Search for the share of As replaced by N that brings the lattice parameter a of GaIn5As6 (Cm) to 6.26 Å, within 0.07 Å, using MACE-MPA-0 calculations in MACE 0.3.16. Calculations are limited to the settings 0, 33.3, 66.7, 83.3 and 100 %.

Run 1, at 33.3 %, gives 7.00 Å.

Result above target, direction not yet known. A further run at 66.7 % gives 6.60 Å.

A straight line through the last two runs reaches the target at about 95 %. Nearest available setting is 100 %, which gives 6.08 Å.

From a linear estimate the target lies at about 88 %. The run at 83.3 %, as near as is available, gives 6.27 Å.

That meets the target of 6.26 Å within tolerance. No further runs needed.